Our question is which of 16 crystals that contain rubidium has a density of 8.5 g/cm³, allowing a tolerance of 0.3 g/cm³. We calculate the density with PBE in VASP, one candidate after another. Before calculating anything, we collect the known mean atomic mass of every candidate in a table.

```
candidate	mean atomic mass (u)
RbBi3 (P6/mmm)	178.10
RbH3 (Cmmm)	22.12
RbBr2 (R-3m)	81.76
Rb2ZrH4 (P6mm)	38.03
RbIr3 (Cu3Au type)	165.53
RbRe2 (P6/mmm)	152.63
RbAg3 (I4/mmm)	102.27
RbBiAs (P4/nmm)	123.12
RbZn (zinc blende)	75.42
Rb3TaTe3 (Pm-3m)	117.16
RbAs2 (Cmcm)	78.44
Rb2AgS2 (I4/mmm)	68.59
RbY2 (P6/mmm)	87.76
Rb3TaP2 (P6/mmm)	83.22
Rb3Cl (I4/mmm)	72.96
RbAgBr2 (P4/mmm)	88.29
```

We can let earlier results guide the search. Among crystals that contain rubidium, those with a higher mean atomic mass have mostly also shown a higher density.

Our first choice is Rb3Cl. Its density turns out to be 2.0 g/cm³.

Since the result is too low, the next candidate should have a higher mean atomic mass. RbRe2, at 152.63 u, gives 8.4 g/cm³.

So this is the crystal we were looking for, with a result close enough to 8.5 g/cm³. The search took two runs.